Among 9 films with (110) faces, I looked for a surface energy of 0.94 J/m² to within 0.07 J/m², calculating one candidate at a time with PBE in SIESTA.

Before choosing, it helps to look at the mean nearest-neighbour distance of the candidates, which earlier calculations have already supplied. The table below gathers them.

```json
[
  {"candidate": "Ta(110)", "crystal structure": "bcc", "film": "9.3 Å", "mean nearest-neighbour distance (Å)": 2.79},
  {"candidate": "Ni2AuSn(110)", "crystal structure": "Heusler", "film": "4.4 Å", "mean nearest-neighbour distance (Å)": 2.62},
  {"candidate": "NiRu(110)", "crystal structure": "P4/mmm", "film": "5.5 Å", "mean nearest-neighbour distance (Å)": 2.54},
  {"candidate": "La2ZnAu(110)", "crystal structure": "P4/mmm", "film": "10.7 Å", "mean nearest-neighbour distance (Å)": 3.13},
  {"candidate": "CrAu4(110)", "crystal structure": "I4/m", "film": "9.2 Å", "mean nearest-neighbour distance (Å)": 2.82},
  {"candidate": "Al4Ni3(110)", "crystal structure": "C2/m", "film": "10.9 Å", "mean nearest-neighbour distance (Å)": 2.40},
  {"candidate": "CdTe(110)", "crystal structure": "rock salt", "film": "12.9 Å", "mean nearest-neighbour distance (Å)": 2.94},
  {"candidate": "Li2LuIn(110)", "crystal structure": "Heusler", "film": "4.8 Å", "mean nearest-neighbour distance (Å)": 2.99},
  {"candidate": "Li2AlAg(110)", "crystal structure": "F-43m", "film": "8.8 Å", "mean nearest-neighbour distance (Å)": 2.67}
]
```

Earlier results offer a useful hint for films with (110) faces. Those with a larger mean nearest-neighbour distance mostly have a lower surface energy, so I chose with that in mind.

I began with Ta(110) and got 2.54 J/m². The value is too high, so the next candidate has a larger mean nearest-neighbour distance: La2ZnAu(110), at 3.13 Å, giving 0.96 J/m². This is the crystal I was looking for, and the search ends after two runs.